Which of 10 films that contain selenium has an electron affinity of 4.292 eV, to within 0.050 eV? The electron affinity is obtained candidate by candidate from HSE03 calculations in VASP. The calculations start from structures that had already been relaxed with PBE. Values of band gap for the candidates, obtained in earlier calculations, are collected in the table below.

```json
[
  {"candidate": "CdHgTeSe(11-20)", "crystal structure": "–", "film": "9 Å, Te at the surface", "band gap (eV)": 1.7},
  {"candidate": "Pb2SeS(11-20)", "crystal structure": "R-3m", "film": "8.6 Å", "band gap (eV)": 1.7},
  {"candidate": "HgCdSe2(11-20)", "crystal structure": "–", "film": "9 Å, Se at the surface", "band gap (eV)": 1.6},
  {"candidate": "Hg2SeS(11-20)", "crystal structure": "P3m1", "film": "8.7 Å", "band gap (eV)": 1.4},
  {"candidate": "BeSe(11-20)", "crystal structure": "wurtzite", "film": "14.6 Å", "band gap (eV)": 3.8},
  {"candidate": "CdHgSeS(11-20)", "crystal structure": "–", "film": "9 Å, S at the surface", "band gap (eV)": 1.7},
  {"candidate": "Sc2GeTe2Se2(100)", "crystal structure": "Imm2", "film": "5.7 Å", "band gap (eV)": 1.1},
  {"candidate": "SnPbSe2(11-20)", "crystal structure": "R-3m", "film": "4.3 Å", "band gap (eV)": 1.7},
  {"candidate": "TlBiSe2(11-20)", "crystal structure": "R-3m", "film": "10.8 Å", "band gap (eV)": 0.4},
  {"candidate": "SnPbSeS(11-20)", "crystal structure": "R3m", "film": "4.3 Å", "band gap (eV)": 1.8}
]
```

The choice of candidates rests on a trend seen in earlier results for films that contain selenium, where a larger band gap mostly comes with a smaller electron affinity. For the first candidate, SnPbSeS(11-20), the calculation gives 3.237 eV. A result below the target calls for a crystal with a smaller band gap. The next candidate, Sc2GeTe2Se2(100) (1.1 eV), gives 3.823 eV. Joining the two latest results by a straight line gives a band gap of roughly 0.5 eV for the target. Among those left, TlBiSe2(11-20) (0.4 eV) is nearest, and its result is 4.268 eV. With its result inside the tolerance, this crystal is the one sought, and no further candidates are examined.